Of 10 cadmium-doped crystals that contain oxygen, one is sought whose change in volume per atom is 1.530 %, within 0.100 %. Runs use PET-OMat-S in UPET, one candidate after another.

From earlier calculations, the candidates have the following values of distance to the site's neighbours.

```
candidate   crystal structure                      defect  mean distance to neighbours (Å)
La2ScAlO6                 R-3  Cd-doped, cell of 40 atoms                           2.2126
In2O3                    Ia-3  Cd-doped, cell of 40 atoms                           2.3261
MgZnGeSnO6                 R3  Cd-doped, cell of 40 atoms                           2.1786
InGaZnO4                  R3m  Cd-doped, cell of 28 atoms                           2.1813
MgZn3O4                  P3m1  Cd-doped, cell of 32 atoms                           2.1825
Ca2SnO4                  Pbam  Cd-doped, cell of 28 atoms                           2.2631
NaLi7O4                 P-43m  Cd-doped, cell of 48 atoms                           2.3828
SrTiO3                 I4/mcm  Cd-doped, cell of 40 atoms                           2.1739
Sc2O3                    C2/m  Cd-doped, cell of 45 atoms                           2.3063
LaYO3                    P3m1  Cd-doped, cell of 30 atoms                           2.2912
```

Among cadmium-doped crystals that contain oxygen, a larger distance to the site's neighbours has mostly gone with a smaller change in volume per atom in earlier results. The search uses this as a guide, within cadmium-doped crystals that contain oxygen.

The first candidate is Cd-doped La2ScAlO6, with a change in volume per atom of 4.307 %. Above the target, so the search moves to a larger distance to the site's neighbours. Cd-doped NaLi7O4, with 2.3828 Å, gives 1.554 %. The crystal matches the target of 1.530 %, so no further crystals need checking.